We ask at which biaxial strain in the (100) plane the mean nearest-neighbour distance of ZrVP (Pnma) reaches 2.511 Å within 0.001 Å, and answer this with SevenNet-l3i5 calculations in SevenNet 0.13.0. We compute this quantity only at -1.5, -1, -0.5 and 0 %.

The search begins at -0.5 %, which yields 2.521 Å.

Because stretching a crystal usually moves its atoms apart and the present value is too high, we choose -1 % as the next setting. It gives 2.516 Å.

A straight line through the last two runs reaches the target at about -1.50 %. The nearest available setting, -1.5 %, gives 2.511 Å.

With this value inside the tolerance around the target of 2.511 Å, the search concludes.